# Screening of sheets that contain antimony for a specified energy above the bulk

We require a crystal, from 12 sheets that contain antimony, whose energy above the bulk is 0.77 J/m² (tolerance 0.01 J/m²). Each candidate is calculated in turn with UPET at the PET-OMAD-S+D3(BJ) level.

Earlier calculations give the following values of mean nearest-neighbour distance for the candidates.

| candidate | form | mean nearest-neighbour distance (Å) |
|---|---|---|
| Sb2Te3 | 3 layers | 3.00 |
| BiSb3Te6 | single layer | 2.98 |
| BiSbSe3 | 2 layers | 2.83 |
| BiSbS3 | single layer | 2.69 |
| Bi2Sb2Te2SeS3 | single layer | 2.76 |
| Sb4Te3S3 | 2 layers | 2.74 |
| BiSb5Te6Se3 | single layer | 2.95 |
| BiSb3Te3Se3 | 2 layers | 2.85 |
| Bi3SbTe6 | 2 layers | 3.03 |
| Sb2TeSe2 | 3 layers | 2.88 |
| ScSbTeSe2 | 2 layers | 2.76 |
| BiSb3Te4Se2 | 2 layers | 2.95 |

In sheets that contain antimony, earlier calculations show the energy above the bulk tending to be higher when the mean nearest-neighbour distance is larger. Candidates are chosen with this in mind.

We began with Sb2Te3, which gives 0.82 J/m².

Since the value is too high, the search moves to a smaller mean nearest-neighbour distance and takes BiSb5Te6Se3 (2.95 Å), which yields 0.71 J/m².

The last two results, joined by a straight line, point to a mean nearest-neighbour distance of about 2.98 Å. BiSb3Te6, with 2.98 Å, is the closest remaining candidate and gives 0.77 J/m².

This crystal meets the requirement, and no further candidates need checking.